Among 12 crystals that contain phosphorus, which one has a transverse speed of sound close to 2.3 km/s? We accept anything within 0.1 km/s. Each run is a PET-OMAD-S calculation in UPET 0.3.1.

First, the known values. Earlier calculations give each candidate's mean nearest-neighbour distance, as listed here.

| candidate | mean nearest-neighbour distance (Å) |
|---|---|
| Y4AsP3 (Pm-3m) | 2.821 |
| Ga2In5P7 (R3m) | 2.468 |
| GaB2P3 (I-4m2) | 2.047 |
| Al4As3P (R3m) | 2.422 |
| In4BiP3 (P-43m) | 2.611 |
| Al4PN3 (Pm-3m) | 2.186 |
| OsP4 (P2_1/c) | 2.217 |
| Sn4As3P (Pm-3m) | 2.832 |
| BeSnP2 (I-42d) | 2.260 |
| Al2SbP (R3m) | 2.447 |
| AlInSbP (Cm) | 2.522 |
| AlGa10SbP12 (P1) | 2.365 |

Among crystals that contain phosphorus, earlier results link the two properties. A larger mean nearest-neighbour distance mostly comes with a lower transverse speed of sound. That guides the next choice.

The first candidate is AlGa10SbP12. Its transverse speed of sound comes out at 2.6 km/s.

Above target. We go to Al2SbP, with its larger mean nearest-neighbour distance of 2.447 Å, and get 2.9 km/s.

The rule of thumb fails for Al2SbP. Its result is further from the target. The mean nearest-neighbour distance is only part of the picture. With the value above the target, a candidate with a larger mean nearest-neighbour distance is needed, and In4BiP3 (2.611 Å) gives 2.0 km/s.

Use the last two results for a linear estimate. It gives a mean nearest-neighbour distance near 2.556 Å. The best match left is AlInSbP, at 2.522 Å, which gives 2.3 km/s.

That result falls inside the tolerance. The search ends here with this crystal, after four runs.